For Li2Te (antifluorite), which pressure gives an isotopically pure lattice thermal conductivity at 300 K of 10.42 W/(m K), to within 0.60 W/(m K)? Calculations with PBEsol, run in ABINIT 10.8.3, will tell us. Calculations can only be run at the following settings: 0, 1.5, 3 and 4.5 GPa.

The first run, at 3 GPa, gives 14.69 W/(m K). The value is too high. A second run, at 0 GPa, is needed to see which direction helps, and it gives 9.34 W/(m K). Since the target falls between the values obtained at 0 GPa and 3 GPa, we try 1.5 GPa, which lies between them, and obtain 12.38 W/(m K). Although 10.42 W/(m K) falls between the results for 0 GPa and 1.5 GPa, neither is close enough, and there is no setting between them to try. We therefore report 0 GPa, at 9.34 W/(m K), as the closest. Interpolating linearly between the two suggests the target would be reached at about 0.5 GPa.